We search 9 point defects in crystals that contain oxygen for a substitution energy of 2.70 eV, within 0.20 eV, and calculate the substitution energy for one candidate at a time with PET-OMat-S+D3(BJ) in UPET 0.3.1. From earlier calculations, I already know the change in volume per atom of every candidate:

| candidate | crystal structure | defect | change in volume (%) |
|---|---|---|---|
| ZrHfGe2O8 | I-4 | In-doped, cell of 24 atoms | 3.98 |
| ScInSi2O7 | C2 | Zn-doped, cell of 44 atoms | -0.65 |
| ZrHfTi2O8 | P2 | Nb-doped, cell of 24 atoms | 2.47 |
| PbO2 | Pa-3 | Al-doped, cell of 48 atoms | -2.76 |
| ScZnInO4 | R3m | Au-doped, cell of 28 atoms | 2.01 |
| MgZn3O4 | P3m1 | Li-doped, −2% biaxial strain in the (0001) plane, cell of 32 atoms | -0.80 |
| BaTiO3 | R3m | In-doped, cell of 35 atoms | 1.92 |
| Ba3Nb2O8 | R-3m | Hf-doped, cell of 26 atoms | 0.62 |
| MgZnSiGeO6 | R3 | Ga-doped, cell of 40 atoms | -0.62 |

Among point defects in crystals that contain oxygen, a larger change in volume per atom mostly goes with a higher substitution energy, according to earlier results. This guides which candidate I pick next.

We start with Hf-doped Ba3Nb2O8, whose substitution energy comes out at 0.63 eV. With the result below the target, we turn to a larger change in volume per atom. The candidate Nb-doped ZrHfTi2O8 has a change in volume per atom of 2.47 % and gives 1.98 eV. A linear estimate from the last two results points to a change in volume per atom of about 3.46 %. In-doped ZrHfGe2O8 comes closest among those left, with 3.98 %, and gives 2.70 eV. The search stops here, after three runs, because this crystal meets the target closely enough.